I want to find which of 13 crystals that contain aluminium has a minimum direct gap of 0.739 eV, within 0.090 eV. I calculate the minimum direct gap one candidate at a time with r2SCAN in the unnamed plane-wave code. For reference, here is the formation energy of every candidate from earlier calculations.

\begin{tabular}{lr}
\hline
candidate & formation energy (eV/atom) \\
\hline
KNaAl2Te4 (I422) & -0.89 \\
AlInCu2O4 (P-3m1) & -1.70 \\
AlGa2N3 (C2/m) & -0.58 \\
GaAlP2 (Pmn2\_1) & -0.63 \\
AlB2SbP2 (P3m1) & -0.07 \\
MgAlPO5 (P2\_1/c) & -2.95 \\
ScAl2BiO6 (I-42m) & -2.79 \\
AlBP2 (P3m1) & -0.29 \\
YAl2GaN4 (I4/mmm) & -0.95 \\
AlIn3P4 (P-43m) & -0.46 \\
Al3AsP2 (Imm2) & -0.71 \\
YAl4N5 (I4/mmm) & -1.26 \\
ScAl3Ga2N6 (P3m1) & -1.30 \\
\hline
\end{tabular}

For crystals that contain aluminium, earlier results suggest that the minimum direct gap is mostly smaller when the formation energy is higher. I pick the next candidate with this in mind. The first candidate is ScAl2BiO6, and its minimum direct gap comes out as 3.195 eV. Too high, so I move to a higher formation energy and pick ScAl3Ga2N6 (−1.30 eV/atom). The result is 3.505 eV. The rule of thumb fails for ScAl3Ga2N6: the result moved away from the target. Clearly the formation energy is not all that matters. I keep searching. To bring the value down I go to a higher formation energy: AlB2SbP2 at −0.07 eV/atom gives 0.791 eV. So this is the one, found after three runs.